From a set of 10 crystals that contain tin, a crystal with a maximum zone-centre phonon frequency without LO shift of 504.32 cm⁻¹, within 20.00 cm⁻¹, is to be found. For this, MACE-MPA-0 calculations in MACE are carried out on one candidate after another.

The mean atomic mass is already known for each candidate and is listed in the following table.

| candidate | mean atomic mass (u) |
|---|---|
| BaZr2SnO6 (P4/mmm) | 53.45 |
| Ag4Sn (Ccce) | 110.04 |
| CuPd2Sn (P4/mmm) | 98.77 |
| CoAg2Sn (Pmm2) | 98.35 |
| GeSn9 (R3m) | 114.10 |
| SnC (R3m) | 65.36 |
| Ni2AuSn (P4/mmm) | 108.27 |
| CaGeSn2O6 (P4/mmm) | 44.61 |
| Mg2CdSnS4 (P4/mmm) | 51.00 |
| Ni3Ag3Sn2 (P-6m2) | 92.14 |

Earlier results show a trend for crystals that contain tin: those with a higher mean atomic mass mostly have a lower maximum zone-centre phonon frequency without LO shift. Candidates are chosen with this in mind.

The first candidate is CaGeSn2O6, with a calculated maximum zone-centre phonon frequency without LO shift of 797.66 cm⁻¹. The result lies above the target. Moving to a higher mean atomic mass, the next candidate is SnC (65.36 u), which gives 507.14 cm⁻¹. The crystal thus meets the target of 504.32 cm⁻¹, and the search concludes.